Calculations with PET-OMat-S, performed in UPET, are used to locate the biaxial strain in the (010) plane at which Fe2WMoO8 (P2) has a mean nearest-neighbour distance of 1.9039 Å, within 0.0007 Å. Calculations are available only at the following settings: -1.6, -0.8, 0, +0.8 and +1.6 %.

The search begins at 0 %, where the result is 1.9069 Å. It is well established that stretching a crystal usually moves its atoms apart. As the current result was too high, the setting -0.8 % was the sensible next choice, and it returned 1.9041 Å. This meets the target within the tolerance, and two runs were needed in all.